**Protocol: finding a chosen maximum zone-centre phonon frequency without LO shift within a set of crystals of space group P-6m2**

The maximum zone-centre phonon frequency without LO shift is to be calculated with PET-MAD-S 1.6 in UPET, one crystal at a time, until one of 14 crystals of space group P-6m2 is found with a value of 335.6 cm⁻¹, within 30.0 cm⁻¹. The following values of mean nearest-neighbour distance come from earlier calculations on the candidates.

| candidate | mean nearest-neighbour distance (Å) |
|---|---|
| NbRuMoC | 2.29 |
| TaMo2CN2 | 2.20 |
| Al6CuIr | 2.50 |
| KSnPBr2 | 2.78 |
| KIn2TlC2 | 2.57 |
| SnBiF | 2.86 |
| Na2AlBC2 | 2.12 |
| LiIn2TlC2 | 2.23 |
| ScV2N2Cl | 2.06 |
| Sr2Ag2SbAs | 2.92 |
| Ba2Au2CS | 2.71 |
| ScZn2Te3Cl | 2.77 |
| InCu4Ge | 2.52 |
| In7Sb | 3.33 |

Among crystals of space group P-6m2, a larger mean nearest-neighbour distance has mostly gone together with a lower maximum zone-centre phonon frequency without LO shift in earlier results. The search uses this as a guide. We start with Na2AlBC2. Its maximum zone-centre phonon frequency without LO shift comes out as 989.2 cm⁻¹. The result lies above the target, which points to a larger mean nearest-neighbour distance. The next candidate is ScZn2Te3Cl, with 2.77 Å, and it gives 351.4 cm⁻¹. The result matches the target of 335.6 cm⁻¹ within the tolerance, and this crystal is the one sought. The search ends after two runs.